Calculations with MACE-MPA-0 in MACE are used to establish the biaxial strain in the (0001) plane that gives InNi2SbO6 (R3) a mean nearest-neighbour distance of 2.0302 Å, to within 0.0020 Å. No settings other than -2, -1, 0, +1 and +2 % are available for runs.

A first calculation is made at 0 %, with the result 2.0387 Å. A value that is too high has been obtained up to this point. Given that stretching a crystal usually moves its atoms apart, the next run is made at -2 %. The result is 2.0200 Å.

On a straight line through the last two results the target lies near -0.9 %. This is approximated by -1 %, which gives 2.0290 Å. The target of 2.0302 Å is thus reached within the tolerance, and the search ends here.